Finding the biaxial strain in the (0001) plane at which WMo3Te6Se2 (P3m1) reaches a target strain normal to the plane

Target: a strain normal to the plane of -1.3 % for WMo3Te6Se2 (P3m1), with a tolerance of 0.1 %. We vary the biaxial strain in the (0001) plane and calculate each case with rVV10 in the unnamed plane-wave code. The settings we can actually compute are -2.4, -1.2, +1.2 and +2.4 %, and no others.

Run one, at +1.2 %: -0.7 %. The value so far is too high. Since a crystal that is stretched in a plane usually gets thinner across it, the next setting to try is +2.4 %, and it gives -1.3 %. That is within the tolerance, so the search stops here.